We want the volume per atom of V3Ag2TeS6 (P-62m) to be 18.00 Å³, within 0.03 Å³, and vary the strain along [1-100] under uniaxial stress to get there. The calculations use r2SCAN in VASP 6.6.1. Possible runs are restricted to the settings -2.4, -1.2, 0, +1.2 and +2.4 %.

Starting at 0 %, the value comes out as 17.75 Å³. So far the result is too low. From physics we know that stretching a crystal usually gives it more volume. Following that, the next run is at +1.2 %, which gives 17.88 Å³. A linear estimate through the two latest runs points to about +2.3 %. Taking the nearest setting, +2.4 %, we obtain 18.00 Å³. This is within the tolerance, so the search stops here.